### Worked example: which strain along [001] under uniaxial stress yields the wanted mean nearest-neighbour distance for Pt3Ru7 (Amm2)

The mean nearest-neighbour distance of Pt3Ru7 (Amm2) depends on the strain along [001] under uniaxial stress. We look for the strain along [001] under uniaxial stress at which it equals 2.6640 Å, within 0.0008 Å. All runs use PET-MAD-S 1.6 in UPET. The calculations are limited to the settings -2.4, -1.2, 0, +1.2 and +2.4 %.

At 0 %, the calculation gives 2.6694 Å. Physics helps here: stretching a crystal usually moves its atoms apart. The current value is too high. So we move to -2.4 %. Its result is 2.6553 Å. From the last two points, a straight line predicts the target at roughly -0.9 %. We choose -1.2 %, which is closest. The result is 2.6645 Å. This is within the tolerance. The search ends here.